The task is to find the share of Ge replaced by Sn at which GeSeS (P3m1) has a lattice parameter a of 3.67 Å, to within 0.01 Å. The calculations use PBE+D3(BJ) in the unnamed plane-wave code. Calculations are available only at the following settings: 0, 33.3, 66.7 and 100 %.

A first calculation at 100 % yields 3.75 Å. The search began at one boundary of the settings, where the value proved too high. Moving to the only side left, it tries 33.3 % and finds 3.59 Å. Drawing a straight line through the last two points gives about 67 % for the target. The nearest setting we can use is 66.7 %. It gives 3.67 Å. This is within the tolerance, so the search ends here.